Setting the band gap of NaLaHf2O6 (P4/mmm) through the pressure

The pressure is sought at which the band gap of NaLaHf2O6 (P4/mmm) reaches 3.466 eV, within 0.009 eV. This is answered by calculations with PBE in Quantum ESPRESSO. The runs are limited to 0, 3, 6 and 9 GPa.

A first run at 0 GPa gives 3.407 eV.

Too low a value was returned by the first run. That run had been made at an extreme setting. For this reason the remaining candidates all lie on one side, and 3 GPa is taken next. The result is 3.472 eV. This is within the tolerance, and the search ends.